Screening crystals of three elements for a target formation energy

We have 14 crystals of three elements and want the one whose formation energy is −2.3172 eV/atom, give or take 0.1000 eV/atom. Each candidate is calculated separately with PBEsol in VASP.

Here are the mean nearest-neighbour distances of the candidates, taken from calculations done before:

| candidate | mean nearest-neighbour distance (Å) |
|---|---|
| VWN2 (C2/c) | 2.1014 |
| Cd5Te2Se3 (R3m) | 2.6696 |
| NbCu3O4 (P-43m) | 1.9869 |
| CaGeO3 (R-3) | 1.9682 |
| NbFeB (P-62m) | 2.2538 |
| Al10CoW (R-3) | 2.6625 |
| FeSbO4 (I-4m2) | 1.9847 |
| InAgSn (half-Heusler) | 2.9123 |
| LiAgF (C2/m) | 2.1453 |
| Fe2CoAu (Pmmm) | 2.4466 |
| Ta2CuO6 (Cmmm) | 1.9527 |
| Cs3AuS (P6_3/mmc) | 3.3821 |
| Mg5SeS4 (R3m) | 2.4557 |
| Sr3FeN3 (P6_3/m) | 2.1150 |

Looking at earlier results for crystals of three elements, the ones with a larger mean nearest-neighbour distance mostly show a higher formation energy, so the mean nearest-neighbour distance serves as a guide in the choice.

The calculation for Cs3AuS, the first candidate, gives −0.5554 eV/atom. The result is above the target, so I moved to a crystal with a smaller mean nearest-neighbour distance, namely Fe2CoAu (2.4466 Å). That gives 0.1052 eV/atom. That goes against the rule of thumb: Fe2CoAu is further from the target, so the mean nearest-neighbour distance alone doesn't decide it. We are above the target, so I chose Ta2CuO6, which has a smaller mean nearest-neighbour distance (1.9527 Å). The calculation gives −2.3213 eV/atom. So this crystal is the one, found after three runs.